For AlGa2N3 (I-4m2), the minimum direct gap is to be brought to 3.531 eV, within 0.009 eV, by varying the shear strain between [100] and [001]. Calculations with TASK in GPAW supply the values. The crystal structures were relaxed beforehand with PBEsol. No setting other than 0, +1.5, +3 and +4.5 % is available for a run.

The search begins at 0 %, which gives 3.712 eV. A value too high at the extreme setting leaves settings on one side only. Of these, +3 % comes next. Its result is 3.614 eV. A straight line through the last two runs reaches the target at about +5.5 %. The nearest available setting is +4.5 %, which gives 3.531 eV. The target was 3.531 eV. This result is within the tolerance, so no further run is needed.